We ask at which strain along [001] under uniaxial stress the minimum direct gap of BaSnO3 (Imma) reaches 1.629 eV, within 0.005 eV, and answer this with calculations using rSCAN in GPAW 26.7.0. We take the geometries from an earlier relaxation with PBEsol. Runs are available at -1.6, -0.8, 0, +0.8 and +1.6 % and at no other settings.

The first run, at +1.6 %, gives 1.561 eV. With the first run at the edge of the range and its value too low, every remaining candidate lies on one side. The search turns to +0.8 % and obtains 1.588 eV.

We continue in the same direction to −0.8 %, since the last step did not go far enough. It gives 1.631 eV. At −0.8 % the calculation yields 1.631 eV, close enough to 1.629 eV, so three runs suffice.

All of these runs appear in the following table, in the order in which they were carried out.

```
strain (%)	minimum direct gap (eV)
1.6	1.561
0.8	1.588
-0.8	1.631
```